Among 10 crystals of four elements, we look for one with an effective electron mass of 0.222 mₑ, within 0.020 mₑ. The effective electron mass is calculated with revPBE in SIESTA for one candidate after another.

We start from values of band gap that were already calculated for every candidate:

| candidate | structure | band gap (eV) |
|---|---|---|
| ZnInSiN3 | Cc | 1.519 |
| ZrHfGe2O8 | I-4 | 3.630 |
| Ba2SrTi3O9 | P4mm | 1.770 |
| BaAg2SnS4 | I222 | 0.625 |
| BaSr2Ti3O9 | Cmmm | 1.735 |
| CaCdSeS | Pmm2 | 1.829 |
| BaCaTi2O6 | Cmcm | 1.793 |
| TiSnPb2O6 | P4/mmm | 1.662 |
| La2YAlO6 | Amm2 | 2.817 |
| ZrSnPb2O6 | P4/mmm | 1.821 |

For crystals of four elements, earlier results suggest that band gap and effective electron mass mostly rise together. A candidate with a larger band gap is therefore likely to have a larger effective electron mass, and we choose accordingly.

First we calculate BaSr2Ti3O9 and find 0.593 mₑ. This is too high, so we turn to a crystal with a smaller band gap: ZnInSiN3, whose band gap is 1.519 eV. It gives 0.214 mₑ. The search is finished, since this crystal comes close enough to 0.222 mₑ. It took two runs.